Which of the crystals that contain strontium comes closest to a target formation energy?

Calculations with LDA in SIESTA 5.4.2, one candidate at a time, are used to find which of 13 crystals that contain strontium has a formation energy of −1.85 eV/atom, within 0.07 eV/atom. The table below lists the mean nearest-neighbour distance for each candidate, taken from earlier calculations.

| candidate | structure | mean nearest-neighbour distance (Å) |
|---|---|---|
| BaSrZrPdO6 | F-43m | 2.145 |
| BaSrZr2O6 | Amm2 | 2.193 |
| SrW2O6 | C2/m | 1.961 |
| BaSrRu2O6 | Amm2 | 2.095 |
| Sr2HfPbO6 | C2/m | 2.139 |
| Sr2HfSnO6 | P4/mmm | 2.189 |
| Sr3PbS4 | Pm-3m | 2.956 |
| BaSrTl4O4 | P2/m | 2.549 |
| Sr4As2O | I4/mmm | 2.684 |
| SrSnO3 | cubic perovskite | 2.189 |
| SrCaSbI | Pmmm | 3.134 |
| Sr2ZrRuO6 | P4/mcc | 2.097 |
| Sr2Zr2Te3Se3 | Amm2 | 2.843 |

Among crystals that contain strontium, a larger mean nearest-neighbour distance mostly goes with a higher formation energy, according to earlier results. This helps us choose the next candidate.

Our first choice is Sr2HfSnO6, which gives −3.20 eV/atom.

The value falls short, which points to a crystal with a larger mean nearest-neighbour distance. For Sr2Zr2Te3Se3 (mean nearest-neighbour distance 2.843 Å) the calculation yields −1.34 eV/atom.

The linear estimate from the last two results is a mean nearest-neighbour distance of about 2.664 Å. We take Sr4As2O, whose mean nearest-neighbour distance of 2.684 Å is nearest, and obtain −1.89 eV/atom.

We have found the crystal we were looking for, which ends the search.